**Adjustment of the band gap of Na3BrCl2 (I4/mmm) by variation of the biaxial strain in the (110) plane**

For Na3BrCl2 (I4/mmm), the biaxial strain in the (110) plane is to be found at which the band gap comes to 5.381 eV, with a tolerance of 0.010 eV. The runs are done with r2SCAN+D3(BJ) in GPAW. Prior to these calculations, the structures were relaxed with PBEsol. Runs can be performed at the following settings only: 0, +1, +2 and +3 %.

The search is started at +1 %, where 5.448 eV results.

The result is too high, and the direction cannot be told from a single run. At +3 %, 5.318 eV is then found.

About +2.0 % is obtained as a linear estimate from the last two runs. +2 % is the nearest setting available, and 5.382 eV is found there.

The result lies close enough to the target, and no further runs are needed. In total, three runs were made.